**Looking through crystals of space group P-3m1 for a given maximum zone-centre phonon frequency without LO shift**

We look for a maximum zone-centre phonon frequency without LO shift of 192.82 cm⁻¹, to within 20.00 cm⁻¹, among 14 crystals of space group P-3m1, calculating the candidates one by one with PBEsol in the unnamed code. The following table summarises what earlier calculations tell us about the volume per atom of each candidate.

```
candidate  volume per atom (Å³)
NbAl                      16.97
Zr8Mo4CN3                 15.64
HfTa2C3                   11.32
Ca2ZnO3                   12.09
Sn3Te2S                   28.37
CaAl2Ga2                  21.90
HfTi2C3                   10.69
HfNb2                     18.65
SrPbO2                    16.87
Nb4V2C3                   12.79
TaNb2C3                   10.99
Mg3As2                    21.00
CaMg2Sb2                  27.76
CuRh                      12.66
```

To choose the next candidate, we rely on a trend seen in earlier results for crystals of space group P-3m1: a larger volume per atom mostly comes with a lower maximum zone-centre phonon frequency without LO shift. Ca2ZnO3 goes first, with a maximum zone-centre phonon frequency without LO shift of 517.31 cm⁻¹. The result is above the target, so we pick a crystal with a larger volume per atom. CaAl2Ga2, at 21.90 Å³, gives 264.40 cm⁻¹. To bring the result down, we choose CaMg2Sb2, whose volume per atom is larger at 27.76 Å³. The calculation gives 243.97 cm⁻¹. The value is too high. Sn3Te2S has a larger volume per atom, namely 28.37 Å³, so it comes next, giving 178.76 cm⁻¹. The value agrees with the target within the tolerance, and the search is complete after four runs.